**Dependence of the lattice parameter a of ReMoTeS3 (P3m1) on the pressure**

This section determines the pressure that brings the lattice parameter a of ReMoTeS3 (P3m1) to 3.2643 Å, to within 0.0020 Å, using PBE+D3(BJ) as implemented in VASP 6.6.1. Calculations are available only at the settings 0, 0.5, 1, 1.5 and 2 GPa.

At 0 GPa, the first calculation yields 3.2864 Å.
At this stage the value was too high. It is known that pressure usually shortens the lattice parameters. The search therefore turned to 0.5 GPa, and the result was 3.2787 Å.
The last two results, joined by a straight line, point to about 1.44 GPa. Since the nearest available setting is 1.5 GPa, the next run is made there. It gives 3.2631 Å.
The result falls within the tolerance, which ends the search after three runs.